Adjusting the pressure to obtain a chosen lattice parameter c for Ti3TaNb4Ru8 (P4mm)

Using VASP with r2SCAN, runs at several settings were made to find the pressure at which the lattice parameter c of Ti3TaNb4Ru8 (P4mm) is 25.602 Å, within 0.030 Å. Only the settings 0, 4, 8 and 16 GPa were available for the runs.

A first run was made at 8 GPa and gave 25.834 Å.

It is known that pressure usually shortens the lattice parameters. As the current value was too high, this pointed towards 16 GPa, and that run returned 25.585 Å. Since this result lies within the tolerance, the search was complete after two runs.